# Search over biaxial strain in the (0001) plane for a target mean nearest-neighbour distance in AlGa2As3 (P3m1)

The biaxial strain in the (0001) plane is sought at which AlGa2As3 (P3m1) has a mean nearest-neighbour distance of 2.4740 Å (tolerance 0.0007 Å). Runs are done with PBEsol in SIESTA 5.4.2. The search is confined to -1.5, 0, +1.5 and +3 %, since runs are possible at these settings only.

The initial calculation is made at 0 % and returns 2.4690 Å.

The result so far is too low, and stretching a crystal usually moves its atoms apart. On that basis the search continues with +3 %, which returns 2.4760 Å.

A straight line through the two latest points meets the target near +2.1 %, so +1.5 % is chosen. Result: 2.4742 Å.

This is within tolerance of the target, and the search ends.